A search was made among 10 crystals of four elements for a density of 5.89 g/cm³, within 0.20 g/cm³, with each candidate calculated in turn using MACE-MPA-0 in MACE.

For all candidates, the mean atomic mass was available beforehand. The values are listed below.

```
candidate    structure  mean atomic mass (u)
VWCN               R3m                 65.20
NiRuSiGe          P2_1                 65.12
YMg2NbO6            Cc                 32.64
HfTiGe2O8         C222                 41.63
HfTi3Si6Ge2         P2                 52.99
AlGaSbP3          Imm2                 51.90
MgZn2CuO4           Pm                 35.33
YSc2In2N5         Immm                 47.85
BaY2FeO6           R-3                 46.70
Be2AlGa3O8          Pm                 27.30
```

In earlier results for crystals of four elements, crystals whose mean atomic mass was higher mostly also had a higher density. Candidates were chosen with this in mind.

The search began with MgZn2CuO4, which gave a density of 4.79 g/cm³. As the value fell short of the target, the next candidate was HfTiGe2O8, whose mean atomic mass was higher at 41.63 u. The result was 5.77 g/cm³. The value agreed with the target of 5.89 g/cm³, so this crystal was taken as the one sought.